For SiGe (zinc blende), the band gap depends on the thickness of a hydrogen-capped film with (110) faces. The aim is a band gap of 1.156 eV, within 0.040 eV. We calculate it with rSCAN in GPAW 26.7.0. The geometries were not relaxed with the same method. They had been relaxed with PBEsol in advance. Runs are possible at 5.9, 9.8, 13.7 and 17.6 Å, and at no other setting.

We begin at 9.8 Å. The result is 1.305 eV.

The value is above the target. The direction to move is not yet known, so we try 13.7 Å. The result is 1.140 eV. This is within the tolerance. No further run is needed.